Which of 13 crystals of space group P3m1 that contain selenium has a band gap of 1.599 eV, within 0.050 eV? The band gap is calculated with GLLB-SC in GPAW, one candidate at a time. The geometries used here had been relaxed with PBEsol. Known values of the mean atomic mass are given for all candidates in the following table.

```
candidate     mean atomic mass (u)
MgCd3TeSe3                    90.8
Cd3Te2Se                     111.9
Zn5CdTe5Se                    96.4
Cd6Te3Se2S                   103.9
Cd2HgSeS2                     94.8
MgCdSeS                       61.9
Zn2Pb2SeS3                    90.0
MgZn2CdSe4                    72.9
ZnCdSe2                       83.9
Zn2Cd2Te2SeS                  90.2
Zn5PbTe5Se                   104.3
CdPbSe2                      119.4
MgPbSe2                       97.4
```

The choice is guided by earlier results for crystals of space group P3m1 that contain selenium, in which the band gap is mostly smaller where the mean atomic mass is higher. The search is begun with Zn5PbTe5Se, for which 0.764 eV is obtained. Too low a value calls for a lower mean atomic mass, and ZnCdSe2, with 83.9 u, is calculated next, yielding 1.610 eV. The target, 1.599 eV, is met by this crystal, which is therefore the one sought.